This memo reports a search for the biaxial strain in the (001) plane at which BaSrTiPbO6 (Pmm2) has a mean nearest-neighbour distance of 2.118 Å, to within 0.001 Å. All runs use r2SCAN in the unnamed plane-wave code. Only the following settings can be checked: 0, +0.8, +1.6 and +2.4 %.

First, at 0 %: 2.112 Å. So far the value is too low, and stretching a crystal usually moves its atoms apart. On that basis +1.6 % is next. Outcome: 2.122 Å.

On a linear estimate the target lies at about +0.96 %. Running at the nearest available setting, +0.8 %, yields 2.118 Å. Since this is within tolerance, the search ends after three runs.

Each run discussed so far appears in the following table, listed in the order it was made.

| strain (%) | mean nearest-neighbour distance (Å) |
|---|---|
| 0 | 2.112 |
| 1.6 | 2.122 |
| 0.8 | 2.118 |